Which of 11 crystals that contain scandium has an effective electron mass of 0.188 mₑ, within 0.040 mₑ? The effective electron mass is calculated with LDA in SIESTA 5.4.2, one candidate at a time. The band gap of each candidate, taken from earlier calculations, is listed below.

```
candidate,structure,band gap (eV)
ScNbSiGeO8,I-4m2,3.105
YSc2GaN4,P1,0.528
Sc2CuAgO4,P-6m2,2.119
ScBN2,R3m,2.430
Sc2InBiO6,Cm,2.102
ScInN2,P-3m1,0.584
Sc2ZnSnN4,Pm,0.931
ScAl2GaN4,Cm,3.261
Sc2Al3In3N8,Cmm2,1.878
ScInN2,R-3m,1.821
ScSnSe2I,I-4m2,0.517
```

The selection was guided by earlier results for crystals that contain scandium, according to which those with a larger band gap mostly have a larger effective electron mass.

Sc2InBiO6 is calculated first: 1.273 mₑ. Above target, hence a candidate with a smaller band gap: ScSnSe2I (band gap 0.517 eV) gives 0.177 mₑ. This result meets the target of 0.188 mₑ, so the crystal sought has been found, after two runs.